Search over biaxial strain in the (0001) plane for MgZnO2 (R3m), target in-plane stress 1.8 GPa within 0.4 GPa, using rigid-ion Morse in LAMMPS. The settings are limited to -1.6, -0.8, +0.8 and +1.6 %.

Run 1, at +1.6 %, gives 3.6 GPa. Value too high. Because more stretching needs more tensile stress, the search moves to +0.8 %. Result: 1.8 GPa. This lies within tolerance. No further runs are needed.